A search over crystals of three elements for a given band gap

The task is to find, among 12 crystals of three elements, a crystal with a band gap of 1.492 eV, within 0.100 eV. Candidates are calculated one after another with GLLB-SC in GPAW 26.7.0. The geometries entering these calculations come from an earlier relaxation with rev-vdW-DF2.

The following table gives the known mean atomic mass of every candidate.

| candidate | mean atomic mass (u) |
|---|---|
| CdSnF4 (R-3m) | 51 |
| CdSnO2 (P4/nmm) | 66 |
| Mo2Te3Se (Pmm2) | 109 |
| Ga2BiBr (R3m) | 107 |
| SnPb3S4 (P4mm) | 109 |
| CdSnCl4 (C2/m) | 62 |
| GeBi4Te7 (P-3m1) | 150 |
| CdBi4Te7 (P-3m1) | 153 |
| PdBrCl (Cc) | 74 |
| W2SeS3 (P3m1) | 90 |
| Zr2SeS3 (P3m1) | 60 |
| GeSn3O4 (Cm) | 62 |

Earlier results for crystals of three elements show that those with a higher mean atomic mass mostly have a smaller band gap. This guides the choice of the next candidate. The search opens with SnPb3S4. Its band gap is 1.184 eV. This is too low, so a crystal with a lower mean atomic mass is chosen next: Ga2BiBr, with a mean atomic mass of 107 u. It gives 0.977 eV. The calculation for Ga2BiBr does not follow the rule of thumb, since it moved away from the target. The mean atomic mass alone is therefore not decisive, and the search continues. Since the value lies below the target, W2SeS3 follows, with its lower mean atomic mass of 90 u. It yields 1.429 eV. This crystal is therefore the one that was sought, and the search ends here.